## A search for Fermi velocity among crystals of space group I4/mmm

The aim is to find, among 15 crystals of space group I4/mmm, one with a Fermi velocity of 3.428 ×10⁵ m/s, give or take 0.300 ×10⁵ m/s. Candidates are calculated one by one with revPBE in FLEUR MaX-R8.1. Structure relaxation was done separately, with PBEsol, ahead of the calculations reported here. For every candidate, the mean atomic mass is known in advance, as the table shows.

\begin{tabular}{lr}
\hline
candidate & mean atomic mass (u) \\
\hline
MnAu2 & 149.6 \\
TaAl2Ru & 84.0 \\
Mn3Ga & 58.6 \\
Ni2Si & 48.5 \\
TaAl3 & 65.5 \\
AgAu2 & 167.3 \\
Ti2Pd & 67.4 \\
NbGa3 & 75.5 \\
NbPd3 & 103.0 \\
TiTaAl2 & 70.7 \\
Zn2Au & 109.2 \\
Ga2Ag & 82.4 \\
NiCu2Ag & 73.4 \\
AlAu2 & 140.3 \\
In2Ag & 112.5 \\
\hline
\end{tabular}

Previous results for crystals of space group I4/mmm point to a simple pattern. Where the mean atomic mass is higher, the Fermi velocity is mostly higher as well, and the search follows that.

We start with NiCu2Ag. Its Fermi velocity comes out at 5.816 ×10⁵ m/s.

Above target. Next is Mn3Ga, chosen for its lower mean atomic mass (58.6 u), and it gives 2.963 ×10⁵ m/s.

By a straight line through the two latest points, the target corresponds to a mean atomic mass of about 61.0 u. We pick TaAl3, at 65.5 u, and get 3.503 ×10⁵ m/s.

This is the crystal we were looking for, found after three runs.